**Finding the biaxial strain in the (001) plane at which InCu7O4 (C2/m) has a given maximum zone-centre phonon frequency without LO shift**

We want the maximum zone-centre phonon frequency without LO shift of InCu7O4 (C2/m) to be 669.0 cm⁻¹, within 0.6 cm⁻¹. The question is which biaxial strain in the (001) plane gives this. Calculations with r2SCAN in the unnamed plane-wave code answer it. Only the following settings can be computed: -3, -2, -1 and 0 %.

Start with 0 %. The calculation returns 656.6 cm⁻¹. The first run used a setting at one end of the range, and its value is too low. Only settings on one side remain. The next run uses -1 %. It gives 660.8 cm⁻¹.

The last two runs define a straight line. On it, the target lies at roughly -3.0 %. The closest setting we can use is -3 %, which gives 669.3 cm⁻¹. The target of 669.0 cm⁻¹ is reached within the tolerance. The search ends after three runs.